# A wanted band gap within a set of crystals that contain aluminium

Here we search 11 crystals that contain aluminium for a band gap of 0.585 eV within 0.100 eV. We run LDA calculations in GPAW 26.7.0, one candidate after the other. The crystal structures were relaxed beforehand with a different method, r2SCAN.

The mean atomic mass of all candidates is known beforehand and is given in the table.

| candidate | structure | mean atomic mass (u) |
|---|---|---|
| Al4As3N | Amm2 | 43.34 |
| SrZrAl2O6 | P4/mmm | 32.88 |
| HfTiAl4O10 | Amm2 | 30.89 |
| Al3BiSbAs | P3m1 | 81.10 |
| AlB2N3 | P3m1 | 15.10 |
| La2YAlO6 | P-6m2 | 48.97 |
| AlBP2 | P3m1 | 24.93 |
| Al3Ni2Cu3Pd4 | P3m1 | 67.89 |
| AlInAsP | P3m1 | 61.92 |
| ScAl3N4 | Pm | 22.74 |
| Al5GaSb6 | Cm | 77.93 |

Earlier results for crystals that contain aluminium suggest a trend: a higher mean atomic mass usually comes with a smaller band gap. The choice of candidates follows this trend. We start with Al3Ni2Cu3Pd4. Its band gap is 0.000 eV. We fell short, so next comes AlInAsP, whose mean atomic mass of 61.92 u is lower. Its result is 0.584 eV. That is within the tolerance, so this crystal is the one we wanted.